Problem: at which biaxial strain in the (001) plane does the volume per atom of Sc2TaVO8 (I-4) reach 10.91 Å³, within 0.03 Å³? Calculations with r2SCAN in the unnamed code answer this. Results can be obtained for -1.5, 0, +1.5 and +3 %, and for no other settings.

Starting at 0 %, the result is 10.69 Å³.
So far the result is too low, and stretching a crystal usually gives it more volume. This points to +3 % as the next setting. It gives 11.10 Å³.
The straight line through the last two points meets the target near +1.6 %. Next, then, is +1.5 %, with 10.90 Å³.
This is within the tolerance, so the search ends here.